The goal is a band gap of 0.38 eV for Si3Sn (Fmm2), within 0.03 eV. We vary the thickness of a hydrogen-capped film with (010) faces and calculate each setting with PBEsol in VASP 6.6.1. We can run the calculations only at 4.8, 9.6, 14.4 and 19.2 Å.

Starting at 4.8 Å, we obtain 0.96 eV. Our first run sits at an extreme setting, and its value comes out too high. Only settings on one side remain, so we try 14.4 Å next, which gives 0.40 eV. This lies within the tolerance, so the search stops here after two runs.